It is to be determined at which shear strain between [100] and [001] a minimum direct gap of 0.735 eV ± 0.005 eV is obtained for ScInN2 (P4/mmm). WC calculations are run in Quantum ESPRESSO 7.5 for this. No settings other than 0, +1.12, +2.25 and +3.38 % are accessible for the runs.

A starting run at 0 % yields 0.795 eV.

Too high a value was returned by the first run, made at an extreme setting. This left settings on a single side, of which +2.25 % was taken next. It gave 0.735 eV.

The result lies close enough to the target, and no further runs are needed. In total, two runs were made.